Among 11 crystals that contain sulfur, we look for one with a maximum zone-centre phonon frequency without LO shift of 292.35 cm⁻¹, within 10.00 cm⁻¹. Each candidate is calculated in turn with PBEsol in SIESTA.

For each candidate, the volume per atom is already known from previous calculations:

```json
[
  {"candidate": "Ba3SeS2", "structure": "P-6m2", "volume per atom (Å³)": 33.2},
  {"candidate": "MgZnS2", "structure": "P-4m2", "volume per atom (Å³)": 21.3},
  {"candidate": "CoNiS3", "structure": "R-3", "volume per atom (Å³)": 14.0},
  {"candidate": "BiPS4", "structure": "I-4", "volume per atom (Å³)": 23.1},
  {"candidate": "CdSnS2", "structure": "R3m", "volume per atom (Å³)": 28.4},
  {"candidate": "VBS4", "structure": "I-4", "volume per atom (Å³)": 19.4},
  {"candidate": "Ga2CS", "structure": "P3m1", "volume per atom (Å³)": 16.1},
  {"candidate": "SrAg2S2", "structure": "P-3m1", "volume per atom (Å³)": 21.6},
  {"candidate": "MgSnPbS3", "structure": "P3m1", "volume per atom (Å³)": 22.8},
  {"candidate": "ZrS2", "structure": "fluorite", "volume per atom (Å³)": 19.8},
  {"candidate": "Ba2TiSbS6", "structure": "P-3m1", "volume per atom (Å³)": 23.9}
]
```

Earlier results for crystals that contain sulfur show that those with a larger volume per atom mostly have a lower maximum zone-centre phonon frequency without LO shift. This guides the choice among the candidates.

The first candidate is BiPS4, with a maximum zone-centre phonon frequency without LO shift of 525.92 cm⁻¹.

Too high. The next candidate should have a larger volume per atom, so we take Ba3SeS2 (33.2 Å³). Its result is 245.37 cm⁻¹.

The last value is too low. A smaller volume per atom points to CdSnS2, at 28.4 Å³, which gives 291.15 cm⁻¹.

With a value this close to the target of 292.35 cm⁻¹, this crystal is the answer, found after three runs.